Which of 10 crystals that contain germanium has a minimum direct gap of 3.07 eV, within 0.20 eV? The minimum direct gap is calculated for one candidate at a time, with mBJ in VASP 6.6.1. Prior to these calculations, all structures were relaxed with PBE.

The mean atomic mass of each candidate is already known and is listed below.

| candidate | mean atomic mass (u) |
|---|---|
| GeSe (rock salt) | 75.80 |
| Mg2HfGeO6 (R3) | 39.57 |
| Si3Ge4Sn (Amm2) | 61.69 |
| Ge6Te3Se2S (C2/m) | 84.05 |
| GeSn3O8 (Pmmm) | 46.40 |
| SiGe5 (P-62m) | 65.21 |
| SiGeO4 (P-42_1m) | 27.45 |
| ZnCu2GeSe4 (I-42m) | 72.62 |
| ZnGeO3 (C2/c) | 37.20 |
| Si3Ge3N8 (Cc) | 29.59 |

A trend known from earlier results for crystals that contain germanium was used: a higher mean atomic mass mostly goes with a smaller minimum direct gap.

The calculation for the first candidate, SiGe5, yields 0.56 eV. With the result too low, Mg2HfGeO6 is taken next, as its mean atomic mass of 39.57 u is lower. It gives 5.69 eV. A straight line through the last two results puts the target at a mean atomic mass of about 52.66 u. Of the remaining candidates, GeSn3O8 comes closest (46.40 u), and it gives 2.04 eV. The search is concluded without a match. From the results obtained and the rule used to guide the search, the wanted crystal is expected to have a mean atomic mass between 39.57 u and 46.40 u, but none of the untried candidates falls within this interval. The closest value found was that of GeSn3O8, 2.04 eV.